Among 8 silver-doped crystals, a crystal with a change in volume per atom of 1.17 % is sought, with a tolerance of 0.05 %. Each candidate is calculated in turn, using r2SCAN in VASP. The distance to the site's neighbours of each candidate is known from earlier calculations. The following table lists these values.

```
candidate   crystal structure                      defect  mean distance to neighbours (Å)
MoN                  P6_3/mmc  Ag-doped, cell of 32 atoms                           2.3289
NiPtSi2                  P4mm  Ag-doped, cell of 32 atoms                           2.5814
Be2GaCuSe4              I-42m  Ag-doped, cell of 32 atoms                           2.5451
PbTe                rock salt  Ag-doped, cell of 32 atoms                           3.1498
Mg2InCuS4               I-42m  Ag-doped, cell of 32 atoms                           2.5288
Mg2Zn3O5                  R3m  Ag-doped, cell of 30 atoms                           2.2107
MgZnO2                   P3m1  Ag-doped, cell of 36 atoms                           2.1860
Na2LiAlH6               Fm-3m  Ag-doped, cell of 40 atoms                           1.9485
```

Earlier results for silver-doped crystals show that those with a larger distance to the site's neighbours mostly have a smaller change in volume per atom. This guides the choice of candidates.

The first candidate, Ag-doped PbTe, gives -2.18 %.

Being below the target, this calls for a candidate with a smaller distance to the site's neighbours. Ag-doped Mg2InCuS4, at 2.5288 Å, gives 2.00 %.

Line through the last two results: distance to the site's neighbours ≈ 2.6521 Å. Nearest candidate left is Ag-doped NiPtSi2 at 2.5814 Å. It gives 0.73 %.

Since the result is too low, Ag-doped Be2GaCuSe4 is chosen next for its smaller distance to the site's neighbours of 2.5451 Å. It yields 1.70 %.

The four runs did not yield a crystal that meets the target of 1.17 %. On the basis of the results and the search rule, such a crystal would have a distance to the site's neighbours between 2.5451 Å and 2.5814 Å. There is no remaining candidate in that range. The closest value obtained was 0.73 %, for Ag-doped NiPtSi2.